This entry records a search over biaxial strain in the (0001) plane for Si (R-3). The target is a minimum optical phonon frequency of 109.7 cm⁻¹, within 1.0 cm⁻¹, and each run is a PBEsol calculation in SIESTA. The available runs cover -2, -1, 0, +1 and +2 % and nothing in between.

I start at 0 % and get 116.3 cm⁻¹. The value is too high. With a single run I cannot tell the direction, so I make a second run at +1 %, which gives 122.2 cm⁻¹. By a linear estimate from the last two runs, the target lies near −1.1 %. I run the closest available setting, −1 %, and get 109.5 cm⁻¹. That is within the tolerance, so I ended the search here after three runs.